We look for the biaxial strain in the (001) plane at which ZrN (rock salt) has a density of 7.53 g/cm³. A result within 0.02 g/cm³ of this counts as a match. All runs use PBEsol in Quantum ESPRESSO. It helps to know from the start that runs are possible only at -1, 0, +1 and +2 % and at no setting in between.

As a starting point we choose 0 %, and the calculation gives 7.41 g/cm³.
At this point the result is too low. Here a basic fact helps us: stretching a crystal usually lowers its density. Following it, we choose -1 % for the next run and obtain 7.53 g/cm³.
Because this is within the tolerance, the search is finished after two runs.